Calculations with Quantum ESPRESSO 7.5 at the PBEsol level were carried out candidate by candidate to find which of 15 crystals that contain nitrogen has a mean nearest-neighbour distance of 2.2491 Å within 0.0400 Å. The previously known mean atomic masses of the candidates are collected in the following table.

| candidate | structure | mean atomic mass (u) |
|---|---|---|
| Zr2AlN3 | I4/mmm | 41.9 |
| Fe3N4 | Fd-3m | 31.9 |
| HfTiV2C2N2 | P4/mmm | 47.5 |
| HfTiN2 | R3m | 63.6 |
| YScIn2N4 | Pmm2 | 52.4 |
| Sr6BiSbN2 | Fm-3m | 88.4 |
| In2AgN | P4/mmm | 87.9 |
| Sc2Al2InN5 | C2/m | 32.9 |
| HfTaNbN3 | P2_1/m | 82.4 |
| MgZnNF | P-6m2 | 30.7 |
| ScGa4InN6 | P3m1 | 43.6 |
| Ba3GaN3 | P6_3/m | 74.8 |
| Sc5B2N7 | R3m | 24.6 |
| AlB3As2N2 | P3m1 | 29.7 |
| Ba3NaN | P6_3/mmc | 89.8 |

In earlier results for crystals that contain nitrogen, crystals with a higher mean atomic mass mostly had a larger mean nearest-neighbour distance as well, which guides the selection here. We began with MgZnNF, whose mean nearest-neighbour distance comes out as 2.0260 Å. Since the result falls short of the target, we moved to a higher mean atomic mass and calculated HfTiV2C2N2 (47.5 u), obtaining 2.0578 Å. The value lies below the target, and the next candidate, HfTiN2, has a higher mean atomic mass of 63.6 u. It yields 2.0115 Å. The result for HfTiN2 runs counter to the rule of thumb and lies further from the target, so the mean atomic mass does not settle the matter by itself. Being too low, this led us to a candidate with a higher mean atomic mass, namely HfTaNbN3 (82.4 u), for which the calculation gives 2.1721 Å. As the result is too low, In2AgN was taken next because of its higher mean atomic mass, 87.9 u, and it gives 2.2403 Å. This crystal is therefore the one that was looked for, and the search ends after five runs.